### Matching a required formation energy within crystals of four elements

Target: formation energy of −0.61 eV/atom (tolerance 0.10 eV/atom). Candidates: 11 crystals of four elements. Method: LDA, SIESTA, one candidate per run.

For each candidate, the mean nearest-neighbour distance from earlier calculations is listed below.

| candidate | mean nearest-neighbour distance (Å) |
|---|---|
| TiNb2CN2 (P3m1) | 2.156 |
| Al8Te3Se3S2 (Pm) | 2.439 |
| Mg2CdPbF8 (I4/mmm) | 2.221 |
| Ga4In2As3P3 (Cm) | 2.412 |
| Mg3Zn3Te5Se (P3m1) | 2.641 |
| CoPtMo2Si2 (R-3m) | 2.406 |
| RbBaInP2 (P-4m2) | 3.009 |
| Sc2AlInN4 (P2/m) | 2.164 |
| TiTaNbN3 (C2/m) | 2.127 |
| Al3InB2N6 (Cm) | 1.659 |
| Cs3TaNb2O9 (P4mm) | 2.088 |

The choice of the next candidate follows a trend seen in earlier results for crystals of four elements: a larger mean nearest-neighbour distance mostly comes with a higher formation energy.

The first candidate is Cs3TaNb2O9. Its formation energy is −2.93 eV/atom. The value is too low. RbBaInP2, whose mean nearest-neighbour distance is larger at 3.009 Å, is calculated next and gives −0.37 eV/atom. Too high. Next candidate with a smaller mean nearest-neighbour distance: Mg3Zn3Te5Se (2.641 Å), result −0.54 eV/atom. This is the crystal being searched for, and the search ends.